We looked for the biaxial strain in the (010) plane at which the mean nearest-neighbour distance of WMo2Si6 (C222) comes to 2.587 Å, give or take 0.002 Å. All runs were done with PBEsol in Quantum ESPRESSO 7.5. Runs exist for 0, +1, +2 and +3 % and for no other settings.

We start at 0 %, which gives 2.550 Å. The value so far is too low. Since stretching a crystal usually moves its atoms apart, the next setting to try is +2 %, which gives 2.587 Å. This lands within the tolerance around the target of 2.587 Å, so no further runs are needed.